### Searching films with (001) faces for a wanted ionisation energy

Which crystal should we pick? The candidates are 12 films with (001) faces. The goal is an ionisation energy of 5.5 eV, within 0.2 eV. We compute the ionisation energy of each candidate separately, with PBE+D3(BJ) in VASP. Before these calculations, each structure was relaxed with PBEsol. From earlier calculations, we have the following values of band gap.

| candidate | crystal structure | film | band gap (eV) |
|---|---|---|---|
| SiO2(001) | P4_32_12 | 8.8 Å | 3.6 |
| SiGeSn(001) | C2/m | 10.6 Å, H-capped | 0.8 |
| Ba2PbO4(001) | I4/mmm | 6.6 Å | 1.6 |
| KClO4(001) | Pnma | 10.9 Å | 5.6 |
| Na3PS4(001) | I-43m | 10.4 Å | 2.5 |
| Na3AlP2(001) | Ibam | 6.7 Å | 1.0 |
| ZnO(001) | rock salt | 6.4 Å | 0.8 |
| Ge(001) | diamond | 4.3 Å, H-capped | 2.1 |
| KAgSiO3(001) | C2/c | 10.0 Å | 2.2 |
| GeSnO4(001) | P2_1/c | 9.8 Å | 0.9 |
| Ca3AsN(001) | Pnma | 13.3 Å | 0.5 |
| SrMgO2(001) | Pnma | 10.8 Å | 2.9 |

For films with (001) faces, past results show a trend. When the band gap is larger, the ionisation energy is mostly higher as well. We let this guide the search. First up: KClO4(001). We get an ionisation energy of 7.4 eV. Above the target, so the next candidate should have a smaller band gap. SiO2(001), at 3.6 eV, gives 8.1 eV. This is a setback. SiO2(001) took us away from the target, against the rule of thumb. The band gap alone does not decide the result. We go on. Since the value exceeds the target, the next candidate should have a smaller band gap. This is Na3AlP2(001), at 1.0 eV, which yields 4.0 eV. A linear estimate from the last two results points to a band gap near 2.0 eV. The closest remaining candidate is Ge(001), with 2.1 eV. Its result is 5.4 eV. So this is the crystal that matches the target of 5.5 eV. The search ends.